We want the biaxial strain in the (100) plane at which HfRh3Ir3As4 (Amm2) has a mean nearest-neighbour distance of 2.4551 Å. A deviation of up to 0.0020 Å is acceptable. The calculations use rev-vdW-DF2 in CP2K 2026.2. Runs are possible only at the settings -2, -1, 0, +1 and +2 %.

Start with a run at 0 %. This gives 2.4756 Å.

Physics helps here: stretching a crystal usually moves its atoms apart. The current value is too high. So we move to -1 %. Its result is 2.4654 Å.

We draw a straight line through the last two results. It meets the target near -2.0 %. We run at -2 %, the closest setting, and get 2.4538 Å.

The result agrees with the target 2.4551 Å within the tolerance. We stop after three runs.